**Tuning the minimum direct gap of Sc3GaO6 (R3) by pressure**

Goal: a minimum direct gap of 4.269 eV (within 0.005 eV) for Sc3GaO6 (R3), reached by changing the pressure. Calculations were done with LDA in CP2K. We did not relax the structures again. They had been relaxed earlier with PBEsol. Calculations could be set up at 0, 5, 10 and 20 GPa and at no other settings.

The first run, at 10 GPa, gave 4.252 eV. The value was below the target. Since the direction was not yet known, we tried 0 GPa next and got 4.162 eV. The value moved away from the target, and the next run was placed on the other side, at 20 GPa. It gave 4.271 eV. That result met the target of 4.269 eV, and no further runs were made.